Target: a volume per atom of 27.7 Å³ for In2Ge2Te4S (Cm), within 0.3 Å³. The pressure is varied, and each run is calculated with r2SCAN in VASP 6.6.1. Calculations are available only at 0, 2, 4 and 8 GPa.

A first run at 0 GPa gives 30.0 Å³. The current value is too high, and pressure lowers the volume per atom. The search therefore moves to 2 GPa, which yields 27.6 Å³. This is within tolerance of the target, 27.7 Å³, and the search ends after two runs.